## Matching a required Debye temperature within a set of crystals that contain silver

Let us find, among 9 crystals that contain silver, one whose Debye temperature is 189.39 K within 2.00 K. We calculate the candidates one by one with r2SCAN in GPAW.

For every candidate the mean atomic mass is already known. Here it is:

```
candidate,mean atomic mass (u)
GaAgTe2 (P-4m2),108
InAgTeSe (I2_12_12_1),107
ScAg (CsCl type),76
BaAg2S2 (P-3m1),83
Cs2AgBiBr6 (Fm-3m),106
AgAu3 (Cu3Au type),175
GaAgSe2 (I-42d),84
AlGaAg2Te4 (I-4),103
GaAgHg2Se2S2 (Fmm2),100
```

Among crystals that contain silver, a higher mean atomic mass has mostly gone with a lower Debye temperature in earlier results, which tells us where to look.

Our first calculation is for InAgTeSe, and it gives a Debye temperature of 165.58 K. Being below the target, the result points to a lower mean atomic mass. For GaAgSe2 (mean atomic mass 84 u), the calculation gave 190.47 K. So this crystal is the one we were looking for.